Which of 11 crystals that contain gallium has an elastic constant C33 of 110.74 GPa, within 6.00 GPa? The elastic constant C33 is computed one candidate at a time with PET-OMAD-S in UPET.

Each candidate's mean nearest-neighbour distance, from earlier calculations:

\begin{tabular}{lrr}
\hline
candidate & structure & mean nearest-neighbour distance (Å) \\
\hline
AlGa2As2P & P3m1 & 2.407 \\
LiGaSnS4 & I-4 & 2.323 \\
Ga2In2AsN3 & R3m & 2.062 \\
GaHgSe2 & R-3m & 2.715 \\
Sr6GaP5 & P6\_3/mcm & 2.749 \\
VGaC2 & P6\_3mc & 1.899 \\
Ga2TeS & P4/mmm & 2.751 \\
Ga4Sb2AsP & R3m & 2.478 \\
Ga2In4Sb5N & P3m1 & 2.564 \\
Al2GaN3 & P3m1 & 1.902 \\
AlGa2As2N & I-4m2 & 2.245 \\
\hline
\end{tabular}

The choice uses a trend from earlier results for crystals that contain gallium: where the mean nearest-neighbour distance is larger, the elastic constant C33 is mostly lower.

First up: VGaC2, giving 194.85 GPa. Too high. A larger mean nearest-neighbour distance should help, so Ga2In2AsN3 (2.062 Å) comes next and yields 214.70 GPa. That went against the rule of thumb: Ga2In2AsN3 is further from the target, so more than the mean nearest-neighbour distance matters. Since the value is too high, the next candidate is AlGa2As2P, whose mean nearest-neighbour distance is larger (2.407 Å). Result: 135.46 GPa. By a linear estimate the target needs a mean nearest-neighbour distance of about 2.515 Å. I ran Ga4Sb2AsP (2.478 Å), the nearest remaining, and got 113.82 GPa. This crystal fits, so the search stops.